### Locating the biaxial strain in the (10-10) plane at which WMoN2 (P3m1) attains a given mean nearest-neighbour distance

Calculations with PBE in Quantum ESPRESSO are used to locate the biaxial strain in the (10-10) plane at which the mean nearest-neighbour distance of WMoN2 (P3m1) reaches 2.0032 Å to within 0.0050 Å. Runs are limited to -3, -1.5, 0, +1.5 and +3 %, and no intermediate settings are available.

A first calculation is made at +1.5 % and gives 2.0193 Å.

Physically, stretching a crystal usually moves its atoms apart. As the value so far is too high, the next run was made with 0 %, which yields 1.9928 Å.

No setting meets the tolerance. The target of 2.0032 Å lies between the results for the neighbouring settings 0 % and +1.5 %, but neither is close enough. The closer of the two is 0 %, with 1.9928 Å, and a straight line between the two results reaches the target at about +0.6 %.